At which pressure does the mean nearest-neighbour distance of Ta2O5 (I4/mmm) come to 1.893 Å, within 0.002 Å? We answer this with MACE-MPA-0 calculations in MACE. We can run the calculation at 0, 2.5, 5 and 10 GPa, and at no other setting.

The search begins at 0 GPa. This gives 1.914 Å. The value so far is too high. We know that pressure usually brings the atoms closer together. The next setting is therefore 2.5 GPa. It gives 1.904 Å. A straight line through the last two runs reaches the target at about 5.2 GPa. The nearest available setting is 5 GPa. It gives 1.894 Å. That lies within the tolerance. The search took three runs.

The runs are summarized in the following table. They appear in the order in which they were carried out.

```
pressure (GPa)  mean nearest-neighbour distance (Å)
0                                             1.914
2.5                                           1.904
5                                             1.894
```